Selection of a candidate from crystals that contain oxygen on the basis of mean nearest-neighbour distance

This section describes a search among 10 crystals that contain oxygen for a mean nearest-neighbour distance of 2.1499 Å (tolerance 0.0200 Å). Candidates were calculated sequentially with PET-OMAD-S+D3(BJ) in UPET 0.3.1. The table below lists the candidates together with their mean atomic mass, which is known in advance.

```
candidate         mean atomic mass (u)
ZrGePbO6 (P2)                       52
ZrSnPb2O6 (I4mm)                    72
ZrHfO4 (Pmmn)                       56
CO2 (R-3c)                          15
AlAgO2 (R-3m)                       42
La2Zr2O7 (Fd-3m)                    52
Ta3SbO10 (Pm)                       59
MgZnO2 (P3m1)                       30
GeO2 (Fddd)                         35
LaSc2GaO6 (R3)                      39
```

Previous results for crystals that contain oxygen show a general tendency for the mean nearest-neighbour distance to be larger when the mean atomic mass is higher, and candidates were chosen with this in mind.

Starting with ZrGePbO6, the calculated mean nearest-neighbour distance is 1.8390 Å. Being below the target, this result points to a higher mean atomic mass. ZrSnPb2O6, with 72 u, was therefore calculated next and gives 2.1309 Å. This crystal is therefore the one sought, and the search ends here.